## Computational search for a given effective electron mass in crystals of four elements

Among 12 crystals of four elements, one with an effective electron mass of 0.271 mₑ, within 0.010 mₑ, is sought. The effective electron mass is calculated for one candidate at a time at the LDA level with SIESTA. For each candidate, the minimum direct gap obtained in earlier calculations is summarised in the table below.

```
candidate    structure  minimum direct gap (eV)
LiAl2AgSe4         I-4                    2.191
Ga2In6Se5S3         Pm                    0.473
Zn3Cd3Te5Se       P3m1                    0.311
Al2Cu2TeS3          C2                    1.354
Y2ScInN4          P2/m                    0.638
AlAgSeS             Cc                    1.611
Y2CuAgO4         P-6m2                    2.551
Zn3AlInO6          R3m                    1.598
Al2CuAsSe2       I-4m2                    0.805
Rb2NbSbO6        Fm-3m                    1.758
AlGaIn2N4          R3m                    0.539
Ba2TaBiO6          R-3                    2.498
```

For crystals of four elements, it is known from earlier results that the effective electron mass is mostly larger where the minimum direct gap is larger. This relation is applied when candidates are chosen. A value of 0.087 mₑ is obtained for Ga2In6Se5S3, the first candidate. As the result is too low, Al2Cu2TeS3 is calculated next, its minimum direct gap of 1.354 eV being larger. It yields 0.267 mₑ. This crystal is therefore the one sought, and the search was ended after two runs.